We sought the pressure at which the lattice parameter a of Sn (diamond) reaches 6.45 Å, within 0.01 Å, using PBEsol calculations in VASP 6.6.1. Runs can be carried out only at 0, 2, 4 and 6 GPa, with no intermediate settings.

The first run, at 0 GPa, gives 6.54 Å. With the current value too high, the choice of the next setting follows from the fact that pressure usually shortens the lattice parameters. Accordingly, 2 GPa is calculated next and yields 6.45 Å. Since this is within the tolerance, the search is complete after two runs.